For Al4Sb3As (I-42m), the biaxial strain in the (001) plane is varied until the mean nearest-neighbour distance is 2.565 Å within 0.002 Å. Each run is an SCAN calculation in VASP 6.6.1. Runs are possible only at -2.4, -1.2, 0, +1.2 and +2.4 %.

A first calculation at 0 % yields 2.554 Å. Stretching a crystal usually moves its atoms apart. With the current value too low, that points to +2.4 %, which gives 2.576 Å. Drawing a straight line through the last two results puts the target near +1.2 %. Next run at +1.2 %, the nearest available, gives 2.565 Å. Target reached within the tolerance after three runs, so no further runs are needed.